Search over biaxial strain in the (001) plane for a specified effective hole mass of LaYSc2O6 (Cm)

This entry records a search for the biaxial strain in the (001) plane at which LaYSc2O6 (Cm) has an effective hole mass of 1.68 mₑ, to within 0.01 mₑ. All runs use LDA in Quantum ESPRESSO 7.5. No settings other than -1, 0, +1 and +2 % could be computed in this series.

Starting at 0 %, the calculation yielded 1.79 mₑ.

As the value is too high and the direction is not yet known, a second point was calculated at +2 %. The result was 1.62 mₑ.

A straight line through the last two runs reaches the target at about +1.3 %. The nearest available setting, +1 %, gave 1.69 mₑ.

The target is thus met within the tolerance, and the search concludes.

The following table lists the runs in the order of their execution.

\begin{tabular}{lr}
\hline
strain (\%) & hole mass (mₑ) \\
\hline
0 & 1.79 \\
2 & 1.62 \\
1 & 1.69 \\
\hline
\end{tabular}